Which of the crystals of space group P2_1/c comes closest to a target band gap?

The task is to find, among 10 crystals of space group P2_1/c, one whose band gap is 1.21 eV to within 0.20 eV. Each candidate is calculated in turn with HSE03 in VASP 6.6.1. The crystal structures used here had been relaxed beforehand with PBEsol. The table below lists the candidates with their mean atomic mass, which is already known.

```
candidate  mean atomic mass (u)
IrRuSe4                   101.5
PdPtSe4                   102.9
HfO2                       70.2
PdPtTe4                   135.3
ZrHfO4                     55.6
AgP2                       56.6
BaGa2As2                   85.3
AgSb2                     117.1
RuOsP4                     69.2
GeSnO4                     42.6
```

For crystals of space group P2_1/c, earlier results suggest that the band gap tends to be smaller when the mean atomic mass is higher. We let this guide the search.

Starting with PdPtTe4, we find a band gap of 0.00 eV. Too low. We therefore choose AgSb2, whose mean atomic mass is lower (117.1 u), and find 0.67 eV. From a straight line through the last two results we estimate a mean atomic mass of 102.4 u. The nearest candidate left is PdPtSe4, with 102.9 u, giving 0.80 eV. Drawing a straight line through the last two points, we expect the target near a mean atomic mass of 58.1 u. The closest remaining candidate is AgP2, at 56.6 u, which yields 1.12 eV. That matches the target of 1.21 eV, and the search is complete.